To find a volume per atom of 59.1 Å³, within 0.9 Å³, among 12 crystals that contain sulfur, we evaluate the candidates one at a time with PBE in the unnamed plane-wave code.

For every candidate, the mean atomic mass is available beforehand and appears in the table below.

| candidate | mean atomic mass (u) |
|---|---|
| MoS2 (rutile) | 53 |
| Cs3SI (Pm-3m) | 112 |
| Sn2PbS3 (P1) | 90 |
| Ba2S (Cmmm) | 102 |
| VMo3S8 (P-3m1) | 50 |
| MgCd2S3 (P-3m1) | 58 |
| TlAgS2 (P4/mmm) | 94 |
| AgS (zinc blende) | 70 |
| Na2S (P6_3/mmc) | 26 |
| K5AgS3 (P6/mmm) | 44 |
| LiS3 (P6/mmm) | 26 |
| MgSI (P4/mmm) | 61 |

The search draws on a trend among crystals that contain sulfur: in earlier results, those with a higher mean atomic mass mostly show a larger volume per atom. For the first candidate, Sn2PbS3, the calculation gives 27.1 Å³. Too low, so we pick a crystal with a higher mean atomic mass. The choice is Cs3SI, at 112 u, which gives 59.7 Å³. The search therefore ends with this crystal, after two runs.